### Finding the pressure that gives Ge5C7 (Cm) the wanted lattice parameter a

This page tracks a search: what pressure brings the lattice parameter a of Ge5C7 (Cm) to 13.477 Å, to within 0.010 Å? The calculations use PET-OMat-S in UPET 0.3.1. Only 0, 2, 4 and 6 GPa are available as settings for the runs.

We begin with 2 GPa, which gives 13.576 Å. The current value is too high. Physics tells us that pressure usually shortens the lattice parameters. On that basis we pick 4 GPa next and get 13.481 Å. This meets the target of 13.477 Å within the tolerance, which ends the search after two runs.